This page tracks a search: what biaxial strain in the (0001) plane brings the density of AlIn2N3 (P3m1) to 6.071 g/cm³, to within 0.020 g/cm³? The calculations use PBEsol+D3 in SIESTA 5.4.2. The workflow accepts only -2, -1, 0, +1 and +2 % as settings, so the answer has to come from this list.

We begin with 0 %, which gives 5.974 g/cm³. So far the result is too low. We know that stretching a crystal usually lowers its density, so the next run uses -2 % and gives 6.141 g/cm³.

A straight line through the last two points meets the target at roughly -1.2 %. At -1 %, the nearest setting, we get 6.057 g/cm³. This lies within the tolerance, so the search stops here after three runs.